Tuning the mean nearest-neighbour distance of Na5AgF6 (P2/m) by strain along [100] under uniaxial stress

For Na5AgF6 (P2/m), the aim is a mean nearest-neighbour distance of 2.345 Å within 0.001 Å, reached by varying the strain along [100] under uniaxial stress. The runs use PBE in GPAW 26.7.0. Calculations are available only at the settings 0, +0.8, +1.6 and +2.4 %.

A first calculation at +1.6 % yields 2.352 Å. The value obtained so far is too high. Since stretching a crystal usually moves its atoms apart, the next run uses +0.8 %, which gives 2.348 Å.

The last two runs, joined by a straight line, point to roughly +0.20 %. At 0 %, the closest setting that can be used, the result is 2.345 Å. The target of 2.345 Å is thereby met within the tolerance, and the search ends after three runs.